## Finding the pressure that gives GaAgH4O4 (P2/m) a set minimum direct gap

Using GPAW 26.7.0 with HSE06@PBE, we change the pressure for GaAgH4O4 (P2/m) until its minimum direct gap lies within 0.01 eV of 2.93 eV. Relaxation of the structures had been done earlier, with PBE+D3(BJ). Calculations are limited to the settings 0, 1, 2 and 3 GPa.

The first run, at 1 GPa, gives 2.85 eV. The result is below the target, and the direction to move is not yet known. A run at 3 GPa gives 2.93 eV. The result is close enough to 2.93 eV, and the search ends here.